ZrPtSi (half-Heusler): adjusting biaxial strain in the (001) plane to reach a wanted density

We want to find the biaxial strain in the (001) plane at which ZrPtSi (half-Heusler) has a density of 9.490 g/cm³, within 0.006 g/cm³. The runs are done with LDA, using VASP. We should keep in mind that runs can only be made at the following settings: -1.5, -1, -0.5 and 0 %.

Starting at 0 %, we find 9.449 g/cm³. The value so far is too low. Since stretching a crystal usually lowers its density, the next setting should lie on the side this indicates, and so we take -0.5 %, which gives 9.491 g/cm³. This result is within the tolerance, so the search is finished.